The question here is at which biaxial strain in its plane the band gap of NbReS4 (single layer) reaches 0.923 eV, within 0.020 eV. We'll answer it with PBE calculations in FLEUR. Keep in mind that the choices are 0, +0.8, +1.6 and +2.4 %. We can't do a run at any other setting.

Our first run is at 0 %, and it comes out at 1.230 eV. Too high on the first try, and that was at the end of the range, so there is nothing further in that direction. We go to +1.6 %, which comes out at 0.910 eV. This result meets the target within the tolerance, and with two runs made, we're finished. To hit 0.923 eV exactly, interpolation between the runs suggests about +1.535 %.